To find the strain along [111] under uniaxial stress at which MgO (rock salt) has a mean nearest-neighbour distance of 2.112 Å (within 0.001 Å), calculations were run with PBE+D3(BJ) using SIESTA. Within this data set, results can only be looked up at -2.4, -1.6, -0.8 and 0 %.

The first run, at 0 %, gives 2.116 Å.

At this point the value is too high. The search continues on the side given by the fact that stretching a crystal usually moves its atoms apart, which leads to -0.8 % and a result of 2.112 Å. The result is within the tolerance, so the search stops here.